# Searching crystals of space group P3m1 for a target effective electron mass

We search 10 crystals of space group P3m1 for an effective electron mass of 0.431 mₑ, with a tolerance of 0.010 mₑ, calculating one candidate at a time with WC in SIESTA 5.4.2.

For each candidate the band gap is known from earlier work, and the values are shown below.

<table>
<tr><th>candidate</th><th>band gap (eV)</th></tr>
<tr><td>MgZnS2</td><td>2.49</td></tr>
<tr><td>Mg3ZnSe4</td><td>2.00</td></tr>
<tr><td>MgZnCdS3</td><td>1.79</td></tr>
<tr><td>LaScAl2O6</td><td>2.96</td></tr>
<tr><td>Mg8Se3S5</td><td>2.62</td></tr>
<tr><td>LaScO3</td><td>3.53</td></tr>
<tr><td>MgZnCdTe3</td><td>1.12</td></tr>
<tr><td>ScGaO3</td><td>2.52</td></tr>
<tr><td>CdPbS2</td><td>1.04</td></tr>
<tr><td>MgZnCdSe3</td><td>1.14</td></tr>
</table>

For crystals of space group P3m1, previous calculations suggest that the band gap and the effective electron mass tend to rise together. We choose the next candidate on that basis.

The first candidate is MgZnCdTe3, whose effective electron mass comes out at 0.100 mₑ. Too low. A larger band gap should help, so Mg3ZnSe4 is next, with a band gap of 2.00 eV. It gives 0.162 mₑ. This is too low, so the next candidate should have a larger band gap: LaScAl2O6, with 2.96 eV. It gives 0.432 mₑ. The target of 0.431 mₑ is met within the tolerance, so this is the crystal we wanted.